I ask which of 13 sheets that contain tellurium has a band gap of 1.701 eV, within 0.090 eV, and calculate the band gap one candidate at a time with HSE06 in VASP 6.6.1. The table gives the mean nearest-neighbour distance of every candidate, as obtained in earlier calculations.

```
candidate   mean nearest-neighbour distance (Å)
Mo4TeSe2S5                                2.431
InSiTeS2                                  2.313
W2TeS3                                    2.443
InSnBiTe4                                 3.035
Ge2Bi2Te5                                 3.007
In2Si2TeS5                                2.272
Nb2TeS3                                   2.509
Mo4Te5Se2S                                2.548
Mo2Te2SeS                                 2.512
Mo2TeS3                                   2.435
Mo2Te3Se                                  2.610
In2Si2Te5S                                2.460
GeTeSe                                    2.637
```

Among sheets that contain tellurium, a larger mean nearest-neighbour distance has mostly gone with a smaller band gap in earlier results, and I rely on this to choose among the candidates.

Ge2Bi2Te5 is calculated first and gives 1.259 eV. The result falls short of the target. I therefore choose GeTeSe, whose mean nearest-neighbour distance is smaller at 2.637 Å, and obtain 0.000 eV. The value for GeTeSe runs against the expected trend, so I cannot rely on the mean nearest-neighbour distance alone. With the result below the target, I move to In2Si2TeS5, whose mean nearest-neighbour distance of 2.272 Å is smaller. The calculation gives 2.512 eV. From a linear estimate based on the last two results, I expect the target near a mean nearest-neighbour distance of 2.390 Å. The nearest remaining candidate is Mo4TeSe2S5, at 2.431 Å, which yields 2.063 eV. A linear estimate from the last two points gives a mean nearest-neighbour distance of about 2.559 Å. I therefore calculate Mo4Te5Se2S, with 2.548 Å the closest remaining, and get 1.688 eV. This crystal is the one sought, as its value is close enough to 1.701 eV to meet the tolerance.